### Finding the isotropic strain that gives TiB2 (P6/mmm) its wanted volume per atom

The aim is to find the isotropic strain at which TiB2 (P6/mmm) attains a volume per atom of 9.5 Å³, to within 0.1 Å³. Calculations with PBE in the unnamed plane-wave code provide the answer. Runs are available at -1.52, 0, +3.48 and +4.57 % and at no other settings.

We begin at 0 % and obtain 8.6 Å³.

The search now has a value that is too low. Because a stretched lattice has more volume per atom, it turns to +3.48 %, and this run produces 9.5 Å³.

With this result inside the tolerance, the search concludes.